A minimum direct gap of 1.1 eV, within 0.1 eV, is sought among 9 crystals of space group Imm2, calculating the candidates one by one with PBE in VASP.

For each candidate the volume per atom is known from earlier calculations and appears in the following table.

| candidate | volume per atom (Å³) |
|---|---|
| Zn2BeO3 | 10.32 |
| Ga2InN3 | 13.07 |
| Al3Ga2As5 | 23.63 |
| Ga7AsP6 | 21.23 |
| Zn2BeTeS2 | 20.99 |
| AlIn4P5 | 25.18 |
| InAsTeS2 | 31.48 |
| Ca3ZnO4 | 15.62 |
| NbAlO4 | 16.94 |

Earlier results for crystals of space group Imm2 show that those with a larger volume per atom mostly have a smaller minimum direct gap. The choice of candidate follows this rule.

1. For InAsTeS2, the first candidate, the minimum direct gap comes out as 0.3 eV.
2. This result is too low, so a crystal with a smaller volume per atom is taken next: AlIn4P5, with a volume per atom of 25.18 Å³. It gives 0.8 eV.
3. Drawn through the last two results, a straight line meets the target at a volume per atom of about 21.40 Å³. Nearest among those left is Ga7AsP6, at 21.23 Å³. It yields 1.3 eV.
4. A straight line through the two latest results suggests a volume per atom near 22.81 Å³. The remaining crystal closest to it is Al3Ga2As5 (23.63 Å³), with a result of 1.1 eV.

The result meets the target of 1.1 eV within the tolerance, so this is the crystal sought.